At which share of Pb replaced by Sn does the lattice parameter c of Pb4Te2SeS (C2/m) reach 7.55 Å, within 0.01 Å? Calculations with PBEsol in VASP 6.6.1 answer this. Only the values 0, 37.5, 62.5, 87.5 and 100 % can be sampled in the calculations.

The first run, at 62.5 %, gives 7.52 Å. The value is too low. With one run, the direction is not yet known. A second run at 0 % gives 7.62 Å. A straight line through the last two runs reaches the target at about 44 %. The nearest available setting is 37.5 %, which gives 7.55 Å. This value is close enough to the target. The search is complete after three runs.